Finding the biaxial strain in the (110) plane that gives Cs2NaAuCl6 (I4/mmm) a chosen minimum direct gap

In this part I wanted to find out at which biaxial strain in the (110) plane the minimum direct gap of Cs2NaAuCl6 (I4/mmm) reaches 1.057 eV, within 0.006 eV. To answer this I ran calculations with PBEsol in VASP. The crystal structures used here had already been relaxed with PBE. Only -1.2, 0, +1.2 and +2.4 % could be used as settings in my runs.

For a starting point I chose 0 %. This gave 1.011 eV.

With the value too low and only one point so far, I needed a second run to see the trend. At +2.4 % I got 1.091 eV.

Using the last two runs for a linear estimate, I expected the target at roughly +1.4 %. At +1.2 %, the closest setting I had, the result was 1.053 eV.

That is close enough to the target of 1.057 eV, and the search ended after three runs.